# The substitution energy of indium-doped crystals and a search for a chosen value

I tried to identify which of 14 indium-doped crystals has a substitution energy matching 1.8 eV within 0.1 eV. For this I ran PBE calculations in the unnamed code, one candidate at a time. Earlier calculations give the distance to the site's neighbours for every candidate. I list them below.

```
candidate   crystal structure                                                              defect  mean distance to neighbours (Å)
MgMnTe2                 P-4m2                                          In-doped, cell of 32 atoms                             2.97
Cu3HgC                   R-3m                                          In-doped, cell of 35 atoms                             2.85
Li2Ga4PtRh               R-3m  In-doped, +2% biaxial strain in the (0001) plane, cell of 32 atoms                             2.91
CdSO4                  Pmn2_1                                          In-doped, cell of 24 atoms                             2.46
MgZn2O3                  P3m1                                          In-doped, cell of 36 atoms                             2.11
AlCu                     C2/m                                          In-doped, cell of 30 atoms                             2.84
GaSb              zinc blende                                          In-doped, cell of 32 atoms                             2.83
MgZn2S3                   R3m                                          In-doped, cell of 48 atoms                             2.61
VMnB2O6                   R-3                                          In-doped, cell of 40 atoms                             2.17
Y3Ti3Al2C2               P4mm                                          In-doped, cell of 30 atoms                             3.20
ZnHg2Te3                   C2                                          In-doped, cell of 24 atoms                             2.94
CdS                  wurtzite                                          In-doped, cell of 36 atoms                             2.56
Ag6SnSb                  Pmm2                                          In-doped, cell of 32 atoms                             3.01
Si2GeO6                    C2                                          In-doped, cell of 36 atoms                             2.03
```

My choice was guided by a trend in earlier results for indium-doped crystals: those with a larger distance to the site's neighbours mostly have a lower substitution energy.

I began the search with In-doped Cu3HgC and obtained 0.0 eV. Since the result was below the target, I moved to a smaller distance to the site's neighbours and tried In-doped CdSO4 (2.46 Å), which gave 0.8 eV. The value was too low. I therefore picked In-doped VMnB2O6, with a smaller distance to the site's neighbours of 2.17 Å, and got 1.8 eV. This crystal matches the target of 1.8 eV within the tolerance, which ended my search.